Which of 14 crystals of four elements reaches a maximum zone-centre phonon frequency without LO shift of 356.16 cm⁻¹, within 20.00 cm⁻¹? PET-OMat-S calculations in UPET test one candidate at a time.

The table lists the mean nearest-neighbour distance of each candidate, as known from earlier calculations.

| candidate | structure | mean nearest-neighbour distance (Å) |
|---|---|---|
| AlCuBrN | R3m | 2.060 |
| GaSbAsN | I2_12_12_1 | 2.217 |
| MgCd2Te2S | Imm2 | 2.694 |
| CoNiRuSi6 | I4mm | 2.345 |
| AlGa4P4N | R3m | 2.250 |
| Hf2SiSnO8 | Pm | 1.961 |
| In2CuAgS4 | I-4 | 2.406 |
| TiAlAgRu | I-4m2 | 2.672 |
| RbKCd2F6 | Fm-3m | 2.429 |
| MgHg3Te2Se2 | P3m1 | 2.758 |
| ScVPb2O6 | P4/mmm | 2.108 |
| TiTaPb2O6 | P4/mmm | 2.157 |
| TiMo2CN2 | P-3m1 | 2.136 |
| Ga5Sb2As2P | R3m | 2.503 |

Since a larger mean nearest-neighbour distance has mostly meant a lower maximum zone-centre phonon frequency without LO shift for crystals of four elements in earlier results, the next candidate is picked by its mean nearest-neighbour distance. The first candidate, TiAlAgRu, gives 305.21 cm⁻¹. The result is too low. Next comes Ga5Sb2As2P, whose mean nearest-neighbour distance is smaller (2.503 Å). It gives 334.56 cm⁻¹. The linear estimate from the last two results is a mean nearest-neighbour distance of about 2.379 Å. The closest remaining candidate is In2CuAgS4, at 2.406 Å: 299.67 cm⁻¹. Moving away from the target, In2CuAgS4 shows that mean nearest-neighbour distance is not the only factor. The search goes on. To go up, the next choice is CoNiRuSi6, whose mean nearest-neighbour distance of 2.345 Å is smaller. It gives 360.74 cm⁻¹. With this result the search has found its crystal, after four runs.